Which of 15 crystals that contain tungsten has a product of resistivity and mean free path of 8.613 ×10⁻¹⁶ Ω m², within 0.400 ×10⁻¹⁶ Ω m²? The product of resistivity and mean free path is calculated with PBE in VASP, one candidate at a time.

Listed below is the Fermi velocity for each candidate, taken from earlier calculations.

```
candidate          mean Fermi velocity (×10⁵ m/s)
Re2W (I4/mmm)                                 6.3
WSi (WC type)                                 4.9
AgW3 (Cu3Au type)                             6.2
AgIrW2 (Pmm2)                                 3.8
AlRu2W (Heusler)                              2.5
TaWMo2 (Heusler)                              7.0
WMo (Imma)                                    7.2
TiW (Imma)                                    3.4
TiWC (R3m)                                    2.6
TiCuRuW (P4mm)                                3.6
ZrWN (P3m1)                                   6.1
WSiC2 (P-4m2)                                 3.9
TiPtRuW (P4mm)                                3.2
TiCoRuW (P4mm)                                3.3
WMo2 (I4/mmm)                                 7.0
```

Earlier results for crystals that contain tungsten show that those with a higher Fermi velocity mostly have a smaller product of resistivity and mean free path. This guides the choice. The first candidate is TaWMo2, and its product of resistivity and mean free path comes out as 7.732 ×10⁻¹⁶ Ω m². Since the result falls short of the target, Re2W follows, with a lower Fermi velocity of 6.3 ×10⁵ m/s, and yields 4.917 ×10⁻¹⁶ Ω m². This time the rule fails: Re2W moves away from the target, so more than Fermi velocity is at play. The search proceeds. With the value too low, WSi is tried next for its lower Fermi velocity of 4.9 ×10⁵ m/s. Result: 18.249 ×10⁻¹⁶ Ω m². Drawing a straight line through the last two points suggests a Fermi velocity of roughly 5.9 ×10⁵ m/s, so ZrWN (6.1 ×10⁵ m/s) is next. It gives 13.529 ×10⁻¹⁶ Ω m². With the value too high, AgW3 is tried next for its higher Fermi velocity of 6.2 ×10⁵ m/s. Result: 8.474 ×10⁻¹⁶ Ω m². This crystal is the one sought, matching 8.613 ×10⁻¹⁶ Ω m². The search ends after five runs.